Solving for the biaxial strain in the (0001) plane at which Hf2P (P-62m) reaches a target mean nearest-neighbour distance

The biaxial strain in the (0001) plane is varied for Hf2P (P-62m). The aim is a mean nearest-neighbour distance of 2.650 Å, with a tolerance of 0.002 Å. VASP computes each run with PBEsol. Only the following settings can be computed: -3, -1.5, 0, +1.5 and +3 %.

At 0 %, the first run yields 2.663 Å.

The value so far is too high. We know that stretching a crystal usually moves its atoms apart. The next setting is therefore -1.5 %. It gives 2.650 Å. The target of 2.650 Å is met within the tolerance. The search stops here.